## Target elastic constant C13 within crystals of space group P-31m that contain oxygen

Among 10 crystals of space group P-31m that contain oxygen, one with an elastic constant C13 of 55 GPa, within 4 GPa, is sought. Each candidate gets its own PBEsol calculation in the unnamed plane-wave code.

Known mean nearest-neighbour distance of the candidates, taken from earlier calculations:

| candidate | mean nearest-neighbour distance (Å) |
|---|---|
| SrBi2O6 | 2.17 |
| ZrGe2O6 | 1.92 |
| CaIr2O6 | 2.00 |
| Ti6NO2 | 2.06 |
| Y6O | 2.41 |
| CaRh2O6 | 1.98 |
| CaCo2O6 | 1.88 |
| Sc6O | 2.22 |
| Mn2ZnO6 | 1.86 |
| CaRu2O6 | 1.98 |

Among crystals of space group P-31m that contain oxygen, a larger mean nearest-neighbour distance has mostly gone with a lower elastic constant C13 in earlier results, so that guides which candidate to try.

A first calculation for Ti6NO2 gives 129 GPa. That is too high, so the next candidate should have a larger mean nearest-neighbour distance: Y6O, with 2.41 Å, which gives 30 GPa. Since the value is too low, Sc6O is tried next for its smaller mean nearest-neighbour distance of 2.22 Å. It gives 38 GPa. To raise the result, the next crystal has a smaller mean nearest-neighbour distance: SrBi2O6, at 2.17 Å. Its calculation gives 47 GPa. SrBi2O6 gave the closest result, 47 GPa. By the rule guiding the search and the results so far, the wanted crystal needs its mean nearest-neighbour distance between 2.06 Å and 2.17 Å. No untried candidate is in that window, so the search stops after four runs.